Our goal is an effective hole mass of 1.64 mₑ, within 0.06 mₑ, and the candidates are 11 crystals that contain sulfur. Each is calculated separately with r2SCAN using GPAW 26.7.0. The table below lists, for each candidate, the band gap obtained in earlier calculations.

| candidate | band gap (eV) |
|---|---|
| Zr3HfSn4S16 (P2/m) | 0.693 |
| Cd4Hg2Se3S3 (P3m1) | 0.430 |
| Rb2LiVS4 (Fddd) | 1.844 |
| MgHgS2 (R3m) | 1.197 |
| MgZn3S4 (Pm) | 2.957 |
| BaSr3S4 (Pm-3m) | 2.734 |
| Cd4Te2SeS (P-42m) | 0.911 |
| CdPbTeS (R3m) | 0.498 |
| CaMg2CdS4 (Cm) | 3.029 |
| Cd4TeSe2S (P-42m) | 0.936 |
| Zn2CdS3 (I-4m2) | 2.127 |

The choice of candidates is guided by what earlier results show for crystals that contain sulfur, namely that those with a larger band gap mostly have a larger effective hole mass.

We start with Cd4Te2SeS, for which the calculation gives 0.23 mₑ. Because the last value is too low, the next candidate should have a larger band gap. MgZn3S4, at 2.957 eV, is chosen and yields 0.51 mₑ. The result falls short of the target. We therefore choose CaMg2CdS4, with its larger band gap of 3.029 eV, and the calculation gives 1.65 mₑ. This crystal is therefore the one the search was looking for.